### Selection of a candidate from films with (110) faces that contain oxygen on the basis of band gap

The aim of this search is to identify, among 12 films with (110) faces that contain oxygen, one whose band gap equals 4.6 eV to within 0.2 eV. Each candidate was calculated individually with the unnamed plane-wave code at the r2SCAN level.

Each candidate's mean nearest-neighbour distance is already known from earlier calculations, and the values are tabulated as follows.

<table>
<tr><th>candidate</th><th>crystal structure</th><th>film</th><th>mean nearest-neighbour distance (Å)</th></tr>
<tr><td>ThSiO4(110)</td><td>I4_1/amd</td><td>7.6 Å</td><td>1.754</td></tr>
<tr><td>LuVO4(110)</td><td>I4_1/amd</td><td>10.0 Å</td><td>1.790</td></tr>
<tr><td>NbRuO2(110)</td><td>–</td><td>8 Å, Ru at the surface</td><td>2.018</td></tr>
<tr><td>ZnCdO2(110)</td><td>P4/mmm</td><td>9.0 Å</td><td>2.163</td></tr>
<tr><td>SiO2(110)</td><td>rutile</td><td>15.0 Å</td><td>1.734</td></tr>
<tr><td>VO2(110)</td><td>rutile</td><td>9.6 Å</td><td>1.847</td></tr>
<tr><td>ZrTi2N2O(110)</td><td>I4mm</td><td>10.9 Å</td><td>2.103</td></tr>
<tr><td>NiMoO4(110)</td><td>Cmcm</td><td>14.1 Å</td><td>1.794</td></tr>
<tr><td>LaNbO4(110)</td><td>C2/c</td><td>14.6 Å</td><td>1.960</td></tr>
<tr><td>Bi2SeO6(110)</td><td>Ccce</td><td>10.7 Å</td><td>1.887</td></tr>
<tr><td>MgSiO3(110)</td><td>Cmcm</td><td>7.7 Å</td><td>1.760</td></tr>
<tr><td>Th5Si5Se4O16(110)</td><td>–</td><td>13 Å, Se at the surface</td><td>1.846</td></tr>
</table>

Previous results for films with (110) faces that contain oxygen show a general tendency for the band gap to be smaller when the mean nearest-neighbour distance is larger, and candidates were chosen with this in mind.

For NbRuO2(110), taken first, the result is 0.0 eV. Since the result is too low, a candidate with a smaller mean nearest-neighbour distance was selected, namely SiO2(110) (1.734 Å), which gives 4.8 eV. This crystal is therefore the one sought, and the search ends here.